# A target bulk modulus among crystals that contain silver

Target: a bulk modulus of 64.3 GPa, with a tolerance of 4.0 GPa. Candidates: 9 crystals that contain silver. Each is calculated in turn with LDA in GPAW. We start from the formation energy of each candidate, known from earlier calculations:

```
candidate,formation energy (eV/atom)
NaAgSe (P4/nmm),-0.60
HfInAg2 (Heusler),-0.13
Ni2AgSn (Heusler),-0.10
LiMgAgSn (F-43m),-0.32
MgAgPdSn (F-43m),-0.43
Ba2AgAuBi2 (P-6m2),-0.76
CuAgSn (I4/mmm),0.02
BeGaAgS3 (P-1),-0.65
LiAgS (Cmcm),-0.66
```

We choose candidates with one rule in mind: in earlier results for crystals that contain silver, those with a higher formation energy mostly had a higher bulk modulus. Candidate one: HfInAg2. Result: 138.0 GPa. The last value is too high. A lower formation energy points to BeGaAgS3, at -0.65 eV/atom, which gives 62.7 GPa. This is the crystal we were looking for, so the search ends here.